Among 9 crystals that contain titanium, one with a maximum zone-centre phonon frequency without LO shift of 391 cm⁻¹ is sought. The tolerance is 20 cm⁻¹. Candidates are calculated one after another with MACE-MPA-0 in MACE 0.3.16.

For every candidate, the mean atomic mass is already known. It is given in the table below.

\begin{tabular}{lrr}
\hline
candidate & structure & mean atomic mass (u) \\
\hline
Hf3Ti3Al2Pt & Amm2 & 103.12 \\
Sr2HfTiO6 & P4/mcc & 49.76 \\
Sr2ZrTiS6 & P4/mmm & 50.67 \\
Ti2VCrC4 & C2/m & 30.84 \\
Hf3Ti3Al2Au & Amm2 & 103.33 \\
ZrTi2NbN4 & R3m & 41.99 \\
TiCo8Mo3 & P-4m2 & 67.27 \\
TiTaAl3Co3 & R-3m & 60.82 \\
Sr2ZrTiO6 & Fm-3m & 41.03 \\
\hline
\end{tabular}

Within crystals that contain titanium, the maximum zone-centre phonon frequency without LO shift is mostly lower where the mean atomic mass is higher. This rule from earlier results directs the search.

Hf3Ti3Al2Au is calculated first. It gives 284 cm⁻¹.

This is below the target. The next crystal is TiCo8Mo3, whose mean atomic mass of 67.27 u is lower. It gives 309 cm⁻¹.

This result is too low. A crystal with a lower mean atomic mass is therefore next. This is TiTaAl3Co3, with a mean atomic mass of 60.82 u. It gives 395 cm⁻¹.

The result matches the target of 391 cm⁻¹ within the tolerance. The search ends with this crystal.